Goal: the biaxial strain in the (001) plane at which the strain normal to the plane of NaSr2LaTi4O12 (P-42m) reaches 0.538 %, within 0.100 %. Calculations with revPBE+U in the unnamed code answer this. Calculations can be run at -1.6, -0.8, +0.8 and +1.6 % and at no other settings.

Run 1 at +0.8 % gives -0.569 %. So far the result is too low, and a crystal that is stretched in a plane usually gets thinner across it. The search therefore moves to -1.6 %, giving 1.228 %. A straight line through the last two runs reaches the target at about -0.68 %. The nearest available setting, -0.8 %, gives 0.590 %. This is close enough to the target, and the search ends after three runs.